# Searching crystals that contain magnesium for a target volume per atom

Goal: find, among 10 crystals that contain magnesium, a crystal whose volume per atom is 13.43 Å³ within 0.30 Å³. Calculations use PBE+U in VASP, one candidate at a time.

The mean atomic mass of each candidate is already known and is listed below.

```
candidate,structure,mean atomic mass (u)
Mg3Mn3B4O12,R3,21.50
Mg2CrNO6,Cmcm,21.06
La2MgCrO6,P-1,45.01
MgCrAg2F7,Imma,38.64
Mg2Nb2Mn2O9,P-3c1,32.55
Mg2V2CrO8,Cmce,25.42
Sr3MgCrO6,C2/c,39.56
BaMg2V2O8,R-3,31.99
EuMgAl3Co,Pmma,52.69
Gd6MgSi2S14,P3,64.04
```

Earlier results for crystals that contain magnesium show that those with a higher mean atomic mass mostly have a larger volume per atom. This guides the choice among the candidates.

Mg2Nb2Mn2O9 is calculated first and gives 11.68 Å³. Too low. Next is Sr3MgCrO6, which has a higher mean atomic mass (39.56 u), giving 13.57 Å³. That matches the target within tolerance, and the search ends with this crystal.